We next determine the biaxial strain in the (001) plane that gives Cs2TaNbO6 (Pmm2) a minimum direct gap of 2.92 eV, within 0.01 eV, through a series of rSCAN calculations in Quantum ESPRESSO. Before the calculations reported here, each structure was relaxed with r2SCAN. Runs are available at -3.6, -2.4, -1.2 and 0 % and at no other settings.

A first run at -3.6 % returns 2.77 eV.

Because the first run was already at a limit of the range and came out too low, the remaining choices all fall on one side. -1.2 % was next in line and produced 2.93 eV.

This is within the tolerance of the target value, so the search ends here after two runs.

For exactly 2.92 eV, interpolating between the runs gives a setting of about -1.35 %.